# Finding the pressure that gives TiWO5 (I4mm) the wanted band gap

At which pressure does the band gap of TiWO5 (I4mm) come to 0.947 eV, within 0.010 eV? Calculations with PBE in VASP answer this. Calculations can be run only at the following settings: 0, 3, 6, 9 and 12 GPa.

The search begins at 0 GPa. The result is 0.724 eV. The starting setting sat at the edge of what is available, and the value it produced is too low. That leaves only settings on one side. Running 6 GPa next gives 0.825 eV. Drawing a straight line through the last two results gives about 13.2 GPa for the target. The closest setting that can be run is 12 GPa. It gives 0.942 eV. This meets the tolerance, and no further runs are needed.